The task is to find the strain along [100] under uniaxial stress that brings the uniaxial stress of BaSrZr2O6 (Imm2) to 2.60 GPa, within 0.50 GPa, using rSCAN in VASP. Our options for the calculation are -2, -1, +1 and +2 %. Any answer has to be one of these.

Starting with +2 %, the result is 4.49 GPa. Here is the reasoning. The value is too high, and more stretching needs more tensile stress. Following that, we pick -1 % and get -2.37 GPa. Put a straight line through the last two results and it crosses the target around +1.2 %. The closest setting on offer is +1 %, which gives 2.32 GPa. That is within the tolerance, so we stop.